The electron affinity of BiSbTe3 (single layer) is to reach 4.8 eV within 0.1 eV. The biaxial strain in its plane needed is found by calculations with PBE in GPAW 26.7.0. Calculations can be run at 0, +1.5, +3 and +6 % and at no other settings.

Run 1 at 0 %: 4.4 eV. With the value from the extreme setting too low, the search moves inward to +3 %, which gives 4.8 eV. That matches 4.8 eV within tolerance, and the search stops here, after two runs.